Selection among crystals that contain silicon by density

The question is which of 11 crystals that contain silicon has a density of 6.41 g/cm³, within 0.20 g/cm³. The density is calculated for one candidate at a time with PET-OMat-S in UPET. The following table lists the candidates together with the mean atomic mass of each, already known.

```
candidate            mean atomic mass (u)
Zr3SiC4 (P6_3mc)                       44
SiN (Pnnm)                             21
Ti3Mo3SiGe2 (P-62m)                    67
TiVSi4 (P2/c)                          35
TiTaSi4 (F222)                         57
CoW3Si8 (Immm)                         70
Si5GeSnC (Amm2)                        43
GdScSi2 (Amm2)                         65
CoNiPdWSi8 (R3m)                       53
TiSi2 (Immm)                           35
HgRu2Si (P4/mmm)                      108
```

The selection relies on a trend found earlier for crystals that contain silicon: a higher mean atomic mass mostly accompanies a higher density. The first candidate is HgRu2Si, whose density comes out as 11.86 g/cm³. This is too high, so a crystal with a lower mean atomic mass is taken next: TiTaSi4, with a mean atomic mass of 57 u. It gives 6.54 g/cm³. This crystal is therefore the one sought, and the search ends.